This search aimed to find, among 12 crystals of space group R3m, one whose density came within 0.300 g/cm³ of 3.935 g/cm³. Each candidate was calculated in turn with r2SCAN+rVV10 using VASP 6.6.1.

For all candidates, the mean atomic mass had already been established. It is listed below.

```
candidate   mean atomic mass (u)
Co2Ni2WSi7                  51.3
PtSiSnC                     88.5
GeSnTeS                     87.8
GeBi2Se4                   115.2
BiAs                       142.0
GaBSbAs                     69.3
CaTiO3                      27.2
TaWN                       126.3
ScBN2                       20.9
MgZnBrN                     45.9
ZrTaCN                      74.5
TiTe2                      101.0
```

For crystals of space group R3m, a higher mean atomic mass had mostly coincided with a higher density in earlier results, so candidates were selected with this in mind. Starting with GeSnTeS, the density was found to be 5.573 g/cm³. The value exceeded the target, and GaBSbAs, whose mean atomic mass of 69.3 u was lower, was calculated next. It gave 5.852 g/cm³. The result for GaBSbAs moved away from the target, against the rule of thumb, which showed that the mean atomic mass was not all that mattered. The search was continued. To bring the value down, the search moved to a lower mean atomic mass: Co2Ni2WSi7, with 51.3 u, gave 6.538 g/cm³. Against the rule of thumb, the result for Co2Ni2WSi7 lay further from the target than before. The mean atomic mass therefore did not account for everything, and the search proceeded. Since the result was too high, the next candidate was chosen with a lower mean atomic mass. This was ScBN2 (20.9 u), which gave 3.481 g/cm³. A straight line through the last two results placed the target at a mean atomic mass of about 25.4 u. Of the remaining candidates, CaTiO3 came nearest, with 27.2 u, and gave 3.925 g/cm³. This was the crystal that had been sought, and the search ended there.